**Reaching a chosen minimum direct gap in HfTiPb2O6 (Fm-3m) by adjusting biaxial strain in the (001) plane**

We want to find the biaxial strain in the (001) plane at which HfTiPb2O6 (Fm-3m) attains a minimum direct gap of 2.24 eV, to within 0.02 eV. This is done with a series of calculations using PBEsol in Quantum ESPRESSO 7.5. In answering it, we can draw only on calculations at 0, +0.75, +1.5 and +2.25 %, the settings at which runs are possible.

The search opens with a run at 0 %, and the result is 2.47 eV. An extreme setting was used for the first run, and the value it produced is too high. This leaves settings on one side only, and the natural next step is +1.5 %. That run gives 2.28 eV.

Since the value moved toward the target but fell short, we go on to +2.25 % and obtain 2.19 eV. Although the target of 2.24 eV lies between the results for +1.5 % and +2.25 %, which are neighbours among the available settings, neither result is within the tolerance, so no setting meets the requirement. The nearest is +1.5 %, giving 2.28 eV. Interpolating linearly between the two suggests that the target would be reached at roughly +1.83 %.